## The density of crystals of space group P4/mmm: a search for a target value

The task is to find, among 12 crystals of space group P4/mmm, one whose density equals 15.474 g/cm³ within 0.400 g/cm³. Calculations with PBEsol in GPAW 26.7.0 are done one candidate at a time. We already know the mean atomic mass of all candidates. It is listed below.

```
candidate  mean atomic mass (u)
CuPbS2                       84
Fe2CoPt                      91
ScZnAu6                     162
Rb4HCl3                      56
FeNiPdPt                    104
Ca2TiNbO6                    32
MnCo                         57
Pb4Te2SeS                   149
MnFePd6                      94
SnPbSe2                     121
RbNaMg2F6                    27
MgPd                         65
```

Earlier results suggest a rule that holds for crystals of space group P4/mmm. Where the mean atomic mass is higher, the density is mostly higher as well. We follow this rule in choosing candidates.

1. The search starts with Ca2TiNbO6, which gives 4.376 g/cm³.
2. The result lies below the target. We therefore turn to a crystal with a higher mean atomic mass: Pb4Te2SeS, at 149 u. Its value is 8.210 g/cm³.
3. The value is too low. A higher mean atomic mass is called for, so ScZnAu6 comes next (162 u). The result is 15.664 g/cm³.

This crystal meets the requirement, and the search ends.